The task is to find out at which share of In replaced by Ga the lattice parameter a of AlIn2Sb2As (F222) equals 3.130 Å, within 0.004 Å, using calculations with MACE-MPA-0 in MACE. We can only run the calculations at the following settings: 0, 25, 50, 75 and 100 %. Values in between are not available.

Our first run is at 50 %. It gives 3.112 Å.

That is too low, and one run alone does not tell us which way to go, so we make a second run at 25 %. It gives 3.131 Å.

This result is within the tolerance, and we are done after two runs.